Tuning the band gap of InAlSb2 (P-4m2) through the biaxial strain in the (001) plane

The band gap of InAlSb2 (P-4m2) is to be brought to 0.898 eV, within 0.004 eV, by choosing the biaxial strain in the (001) plane. Calculations use HSE06@PBE in GPAW. The structures were not relaxed with the method used here but with PBE. Only the settings -2.25, -1.5, -0.75 and 0 % are available for calculation.

At 0 %, the first run yields 0.866 eV. At the starting setting, which lies at one end of the range, the value came out too low. All remaining candidates lie on one side of this setting. Of these, -0.75 % was run next. Its result is 0.897 eV. The target is met within the tolerance. The search ends with this run.